A target band gap among crystals of three elements

The question: which of 12 crystals of three elements has a band gap of 6.0 eV, within 0.2 eV? The band gap is calculated with PBE0 in VASP 6.6.1, one candidate at a time. Before these calculations, all structures had been relaxed with PBEsol.

The table gives the known mean atomic mass of each candidate:

```
candidate  structure  mean atomic mass (u)
Sr3BiN         Pm-3m                 97.17
ZrSiO4         P-4m2                 30.55
YTlTe2          R-3m                137.12
Mg2GeO4       spinel                 26.46
Ta2CdO6         C2/m                 63.37
Si3GeO8         Pmm2                 23.74
Mg2ZrO4         Imma                 29.12
Cs3TeH         Pm-3m                105.47
Al3InN4        P-43m                 31.47
K3AuO          Pm-3m                 66.05
Zn4TeS3           Cm                 60.66
BaBrF         P4/nmm                 78.74
```

The trend holds within crystals of three elements. Earlier results link a higher mean atomic mass to a smaller band gap in most cases. So the mean atomic mass guides the choice.

We calculate ZrSiO4 first. Its band gap is 4.6 eV. The last result is too low. So the next candidate has a lower mean atomic mass: Si3GeO8, at 23.74 u. It gives 6.7 eV. The linear estimate from the last two results is a mean atomic mass of about 26.01 u. Among the remaining candidates, Mg2GeO4 is nearest, with 26.46 u. The result is 5.9 eV. The target was 6.0 eV. This crystal meets it, so the search stops here.